To find which of 13 crystals of space group Pm that contain silicon reaches a lattice parameter b of 3.3699 Å within 0.0300 Å, the candidates are calculated in turn with WC in SIESTA 5.4.2.

For all candidates, the mean atomic mass is available before the search begins. The values are as follows.

```
candidate    mean atomic mass (u)
HfTi3Si3Ge                     60
ZrHfPd2Si4                     74
Zr3Si3N8                       34
HfPt4Si3                      130
Pd2Pt2Si3Ge                    95
ZrHf2SiO8                      50
Ti3Si3N8                       24
Hf3Ti5Si8                      62
Hf3Si3N8                       52
ZnAl6SiN8                      23
SiC                            20
Zr3HfSi3Ge                     76
TiNi2PtSi4                     59
```

Earlier results for crystals of space group Pm that contain silicon show that those with a higher mean atomic mass mostly have a larger lattice parameter b. The next candidate is chosen with this in mind.

Starting with HfTi3Si3Ge, the calculated lattice parameter b is 3.6850 Å.

To bring the value down, the next candidate should have a lower mean atomic mass. The choice is Zr3Si3N8, at 34 u, which gives 3.1624 Å.

From the last two points, a straight line predicts a mean atomic mass of roughly 44 u. The nearest remaining crystal is ZrHf2SiO8, with 50 u. It yields 3.1265 Å.

Contrary to the rule of thumb, ZrHf2SiO8 lies further from the target than the previous candidate. This shows that the mean atomic mass is not the only factor, and the search goes on. Because the value is too low, the search turns to TiNi2PtSi4, which has a higher mean atomic mass (59 u). The calculation gives 3.3901 Å.

The search is complete after four runs, because this crystal matches the target within the tolerance.